We look for a crystal among 12 crystals of space group C2 with a band gap of 3.640 eV. A result within 0.200 eV counts. Each candidate is calculated on its own with PBE in VASP 6.6.1. Earlier calculations give the mean nearest-neighbour distance for each candidate. They are listed in the table below.

\begin{tabular}{lr}
\hline
candidate & mean nearest-neighbour distance (Å) \\
\hline
SiGe3O8 & 1.7092 \\
GeC2O6 & 1.4305 \\
Al8Cu2PtRu & 2.5577 \\
Hf2Ta3WC6 & 2.2355 \\
Mg10AlBi & 3.1104 \\
Ti2SiO6 & 1.7167 \\
Ga4P3F3 & 2.0982 \\
Cd4IN6Cl & 1.9960 \\
Sr5Zr3Si8 & 2.7083 \\
Na2AlInSi4O12 & 1.7458 \\
Si3Pb2C5 & 1.9742 \\
SiGe2SnS8 & 2.2144 \\
\hline
\end{tabular}

Earlier results for crystals of space group C2 show a trend. Those with a larger mean nearest-neighbour distance mostly have a smaller band gap. I used this to choose the next candidate.

1. First we calculate Al8Cu2PtRu. It gives 0.000 eV.
2. Since the result is too low, we look for a smaller mean nearest-neighbour distance. SiGe3O8 has 1.7092 Å. Its result is 3.599 eV.

This is within the tolerance of the target. So this is the crystal we were looking for.